Among 12 crystals that contain barium, a crystal is sought whose band gap lies within 0.2 eV of 1.8 eV. The band gap is obtained candidate by candidate from PBEsol calculations in VASP.

Earlier calculations provide the mean nearest-neighbour distance for every candidate, as set out in the following table.

```
candidate,mean nearest-neighbour distance (Å)
BaMgC2O6 (R-3m),1.5294
BaHgSe2 (R-3m),2.6388
Ba2VSiO6 (P4/mmm),2.0404
Ba3SiO (Pm-3m),2.8886
BaPbC2S2N2Cl2 (Pm),1.9525
BaSrZr2Se6 (P-6m2),2.8357
BaCaW2O8 (I-4),1.9287
Ba3Hf2SnO9 (P4/mmm),2.2360
Cs2BaSnI6 (P4/m),3.3148
BaLa2Zr (P-6m2),3.3893
Ba3Ru2SnO9 (P-3m1),2.1760
BaCaS2 (R-3m),2.9499
```

Within crystals that contain barium, earlier results suggest that the band gap is mostly smaller where the mean nearest-neighbour distance is larger. The candidates are chosen with this in mind.

1. The search started from BaLa2Zr, for which the calculated band gap is 0.0 eV.
2. The last result is too low, so a crystal with a smaller mean nearest-neighbour distance was taken next: BaHgSe2, with a mean nearest-neighbour distance of 2.6388 Å. It gave 1.7 eV.

The result matches the target of 1.8 eV, so this is the crystal that was looked for.